### Screening crystals that contain nitrogen for a target Young's modulus

Which of 16 crystals that contain nitrogen has a Young's modulus of 162 GPa, to within 20 GPa? We calculate the Young's modulus for one candidate at a time, using MACE-MPA-0 in MACE 0.3.16. Here is the formation energy of each candidate, as found in earlier calculations.

```
candidate,structure,formation energy (eV/atom)
ScAl2InN4,I-4,-1.0824
CuSeCN,R3m,0.1692
ScHf4AlN2,P-6m2,-1.0157
HfTi3Nb2N6,P3m1,-1.5123
TaW5N6,C2/m,-0.3489
Si3N4,P6_3/m,-1.1686
Zr4HfN5,C2/m,-1.7640
TaNbN2,C2,-1.0922
MgGeN2,P-6m2,-0.2553
NbVN2,Imm2,-0.9203
TiCrCN,Cm,-0.7754
Zr3RuN4,I4/mmm,-1.2324
MgGeBiN,P3m1,-0.1254
Sc5AlN6,C2/m,-1.7844
BaLi4N2,I4_1/amd,-0.4034
AlGa2SbN2,Cm,-0.3254
```

A helpful pattern from earlier results on crystals that contain nitrogen is that a higher formation energy usually comes with a lower Young's modulus. We follow it when choosing. We start with CuSeCN, whose Young's modulus comes out as 27 GPa. The result is below the target, so the next candidate should have a lower formation energy. We choose TaW5N6, with -0.3489 eV/atom, and get 539 GPa. Fitting a straight line to the last two results, we expect the target near a formation energy of 0.0326 eV/atom. We try MgGeBiN, the nearest remaining candidate at -0.1254 eV/atom, and get 30 GPa. A straight line through the last two results puts the target at a formation energy of about -0.1834 eV/atom. Of the crystals left, MgGeN2 comes nearest, with -0.2553 eV/atom, and it gives 171 GPa. This is close enough, so this crystal is our answer after four runs.